At what biaxial strain in the (001) plane does the static permittivity of ZnSe (P4/nmm) reach 13.6, within 0.1? We answer this with PBE+D3(BJ) calculations in the unnamed plane-wave code. Runs are limited to -3, -1.5, 0 and +1.5 %, and no intermediate settings are available.

The first run, at 0 %, gives 12.8.

Because this is below the target and one run cannot show the trend, a second run at +1.5 % is needed. It yields 13.6.

The target value is thus reached within the tolerance, and the search ends at this point.